For WGe2 (I4/mmm), the mean nearest-neighbour distance depends on the pressure. The aim is to find the setting that gives 2.6731 Å within a tolerance of 0.0007 Å, and PBEsol calculations in GPAW are used for this. It is assumed that runs are possible at 0, 1.5, 3 and 4.5 GPa and at no other settings.

A first run is made at 0 GPa, and a value of 2.6783 Å is obtained. The next setting is fixed by the observation that pressure usually brings the atoms closer together. As the present value is too high, the run is made at 3 GPa. It gives 2.6684 Å. Drawing a straight line through the two most recent results places the target at about 1.6 GPa. The calculation is carried out at 1.5 GPa, the setting closest to this, giving 2.6734 Å. The required value, 2.6731 Å, is reproduced within the tolerance, and the search is concluded.